Which of 14 crystals that contain niobium has a minimum direct gap of 0.67 eV, within 0.09 eV? The minimum direct gap is calculated with G0W0@PBE in ABINIT 10.8.3, one candidate at a time. A separate method, PBE, was used to relax the structures first.

The following table lists the known mean atomic mass of each candidate:

\begin{tabular}{lr}
\hline
candidate & mean atomic mass (u) \\
\hline
YNbO4 (Cmmm) & 40.97 \\
KNbO3 (R3m) & 36.00 \\
NaNbO3 (cubic perovskite) & 32.78 \\
NaNbO3 (R3m) & 32.78 \\
RbNbO3 (cubic perovskite) & 45.27 \\
NbFeSb (half-Heusler) & 90.17 \\
NbGaO4 (Cmmm) & 37.77 \\
KNbSO2 (P4mm) & 39.21 \\
KNbO3 (Amm2) & 36.00 \\
NbAlO4 (P-4m2) & 30.65 \\
LaNbO4 (P-4m2) & 49.30 \\
ScNbO4 (P-4m2) & 33.64 \\
KNbO3 (cubic perovskite) & 36.00 \\
YNbO4 (P-4m2) & 40.97 \\
\hline
\end{tabular}

The choice of candidates draws on a trend seen in crystals that contain niobium. There, a higher mean atomic mass mostly goes with a smaller minimum direct gap. First up is NaNbO3 (cubic perovskite), with a result of 3.35 eV. The result is too high. The next pick is NbFeSb, with a higher mean atomic mass of 90.17 u. It returns 0.62 eV. That result is close enough to the target of 0.67 eV. The search ends with this crystal.